You wanted to know what thickness of a film with (001) faces brings the minimum direct gap of ZrO2 (I4_1/amd) to 3.79 eV, give or take 0.02 eV. I ran SCAN calculations in VASP to find out. Bear in mind that the structures were relaxed with a different method, PBEsol, before these runs. I should mention that I'm limited to 5.3, 8, 10.7 and 13.3 Å, and runs at any other setting aren't possible.

Starting at 10.7 Å, I obtained 3.82 eV. Since the result is above the target and one run says nothing about the direction, I ran a second calculation at 8 Å, which came to 3.91 eV. That was the wrong direction. Going to the other side, at 13.3 Å, gave 3.78 eV. That falls within the tolerance, so no further runs were needed.